The question here is which share of In replaced by Al brings the volume per atom of In4As3P (Pmm2) to 28.04 Å³, within 0.30 Å³. We answer it with PBE calculations in VASP. The possible settings are 0, 25, 50, 75 and 100 %. Runs at other values are not an option.

The search opens at 100 %, with a result of 22.84 Å³. The opening run sat at one end of the range of settings, and its value was too low. With only one direction left to explore, we move to 50 %, which produces 25.57 Å³. The linear estimate from the last two runs is about 5 %. The nearest setting to that is 0 %, and the run there gives 28.83 Å³. With the target caught between 0 % and 50 %, 25 % is the natural next step. It gives 27.11 Å³. Neither 0 % nor 25 % works. These neighbouring settings give results on either side of the target of 28.04 Å³, but both fall outside the tolerance. The best we can do is 0 %, which gives 28.83 Å³, while a straight line between the two results crosses the target at about 11 %.